The aim is to find, among 15 crystals of space group C2 that contain phosphorus, one with a density of 2.7 g/cm³, within 0.2 g/cm³. Candidates are calculated one by one with PET-OMat-S in UPET. The following table gives the known mean atomic mass of every candidate.

```
candidate,mean atomic mass (u)
Nb3AsP2,69
Al7Sb4P3,55
Tl2CuAgSn4P8,81
Cd2Ge2BiAs2P,95
AlGaIn2As2P2,67
Al6Sb2AsP3,48
Mg2Si2AsP3,34
Al7As4P3,42
NaFeP2S7,33
Zn2Ge2Sb3P,84
NbCrP8,39
NaCrP2S7,33
Mo4As3P,80
AlGa2P3,43
Cd2Ge2Bi2AsP,112
```

Trend from earlier results, limited to crystals of space group C2 that contain phosphorus: higher mean atomic mass, mostly higher density. Candidates are picked accordingly.

1. Starting with NaFeP2S7 gives a density of 2.2 g/cm³.
2. Since the value is below the target, a candidate with a higher mean atomic mass follows: NbCrP8, at 39 u. Result: 4.0 g/cm³.
3. Linear estimate: mean atomic mass about 35 u. Nearest remaining candidate: Mg2Si2AsP3, at 34 u. Result: 2.6 g/cm³.

Mg2Si2AsP3 gives 2.6 g/cm³, which meets the target of 2.7 g/cm³. The search took three runs.